### Target band gap of Ca2PI (R-3m) and the corresponding share of P replaced by As

The aim is to establish, by LDA calculations in Quantum ESPRESSO, the share of P replaced by As at which the band gap of Ca2PI (R-3m) equals 1.450 eV to within 0.006 eV. The crystal structures were relaxed beforehand with PBEsol. The settings that can be calculated are 0, 33.3, 66.7 and 100 %. Values in between cannot be run.

The first run, at 33.3 %, gives 1.407 eV. The value is below the target. With only one point the direction is unknown, so we tried 66.7 %, which gives 1.371 eV. Wrong direction: the next run was therefore at 0 %, on the opposite side, and gives 1.447 eV. The value falls within tolerance, which concludes the search after three runs.